## Selecting from crystals that contain indium by effective electron mass

Among 15 crystals that contain indium, we look for one with an effective electron mass of 0.192 mₑ, within 0.030 mₑ. The effective electron mass is calculated with HSE06 using VASP, for one candidate after another. The table below lists the band gap of each candidate, taken from earlier calculations.

```
candidate     structure  band gap (eV)
Ba2Al3InO8           P3          4.576
ScInS2         P6_3/mmc          0.941
InAuS2             R-3m          1.867
InAlSb2            P3m1          1.085
Ba2GaIn3O8           P3          3.185
InSiCN             P3m1          2.722
In6AsN5            P31m          0.434
ZnIn2Se2S2         Cmm2          1.993
In2S3                Cc          2.741
InP         zinc blende          1.404
Al3InO4            Amm2          3.099
ScInAg2S4           I-4          2.670
ScInS2             R-3m          0.831
CaIn2O4          spinel          3.565
TaNbIn2O8            P2          5.024
```

In earlier results for crystals that contain indium, the band gap and the effective electron mass have mostly risen together, so that a larger band gap usually means a larger effective electron mass. We follow this pattern when choosing the next candidate.

The first candidate is InAlSb2, with an effective electron mass of 0.116 mₑ. As the value falls short of the target, a crystal with a larger band gap is chosen next. This is InP, at 1.404 eV, and the result is 0.084 mₑ. Here the result for InP went the wrong way, against what the rule of thumb suggests. The band gap is therefore not all that counts. We continue with the search. As the value falls short of the target, a crystal with a larger band gap is chosen next. This is ZnIn2Se2S2, at 1.993 eV, and the result is 0.180 mₑ. This crystal therefore meets the target, and the search stops after three runs.